The aim was a band gap of 0.397 eV for BiSbTe3 (P2_1/m), with a tolerance of 0.006 eV, reached by varying the biaxial strain in the (001) plane. All runs were done in VASP at the HSE03 level. The crystal structures had been relaxed with PBE+D3(BJ) before these calculations. Runs were available for -1, -0.5, 0, +0.5 and +1 %, and only for these.

The first run, at -1 %, gave 0.424 eV. The first run used a setting at one end of the range and gave a value that was too high. The search therefore moved to the only side left and tried -0.5 %, which gave 0.393 eV. This was within the tolerance, and the search ended after two runs. Interpolation between the runs put exactly 0.397 eV at about -0.565 %.